## Finding a wanted ionisation energy among films with (11-20) faces

Among 13 films with (11-20) faces, we look for an ionisation energy of 5.02 eV, give or take 0.04 eV. The candidates are calculated one after another using PBEsol+D3 in GPAW 26.7.0. Before these calculations, all structures had been relaxed with PBE.

Earlier work has given us the band gap for all candidates, shown in the following table.

\begin{tabular}{lrrr}
\hline
candidate & crystal structure & film & band gap (eV) \\
\hline
MgZnCdTe3(11-20) & P3m1 & 4.5 Å & 2.481 \\
AlGaInAs3(11-20) & P3m1 & 6.2 Å & 0.409 \\
MgSiN2(11-20) & P3m1 & 9.3 Å & 1.712 \\
In2AsP(11-20) & R3m & 10.7 Å & 0.752 \\
GaInSbAs(11-20) & R3m & 8.8 Å & 0.768 \\
AlIn2AsP2(11-20) & P3m1 & 4.2 Å & 1.902 \\
Al5Ga5Sb4As6(11-20) & – & 10 Å, Sb at the surface & 0.344 \\
Al2PN(11-20) & P3m1 & 3.5 Å & 2.647 \\
Ga2PN(11-20) & P3m1 & 7.1 Å & 1.032 \\
Al5Ga5As6P4(11-20) & – & 10 Å, P at the surface & 0.791 \\
GaInAs2(11-20) & R3m & 6.3 Å & 0.414 \\
Ga2AsN(11-20) & R3m & 5.4 Å & 0.313 \\
LiO(11-20) & P6\_3/mmc & 7.9 Å & 1.832 \\
\hline
\end{tabular}

In earlier results for films with (11-20) faces, band gap and ionisation energy mostly rise together: a larger band gap tends to mean a higher ionisation energy.

Our first calculation is for Al5Ga5Sb4As6(11-20), and it gives an ionisation energy of 4.67 eV.

The value falls short, so we look for a larger band gap. Ga2PN(11-20) has 1.032 eV and gives 5.40 eV.

From a straight line through the last two points, the target should sit at a band gap of about 0.674 eV. In2AsP(11-20), at 0.752 eV, is the closest one left and gives 5.04 eV.

That lies close enough to 5.02 eV, so this is the crystal the search was meant to find.